The question here is at which strain along [0001] under uniaxial stress the density of ScAl2GaO6 (P-3m1) reaches 4.425 g/cm³, within 0.006 g/cm³, and we answer it with PBEsol calculations in VASP. What we have to work with is a fixed set of settings, namely -3, -1.5, 0, +1.5 and +3 %.

Our opening run at 0 % yields 4.405 g/cm³.
The value so far is too low, and since stretching a crystal usually lowers its density, the next setting to try is -3 %, which gives 4.465 g/cm³.
A straight line through the last two runs reaches the target at about -1.0 %. The nearest setting we can use is -1.5 %, and it gives 4.436 g/cm³.
Here the search ends without a setting that works. The target of 4.425 g/cm³ lies between the results for -1.5 % and 0 %, which are neighbours among the available settings, but neither result is within the tolerance. The closer of the two is -1.5 %, with 4.436 g/cm³, and a straight line between the two results would reach the target at about -1.0 %.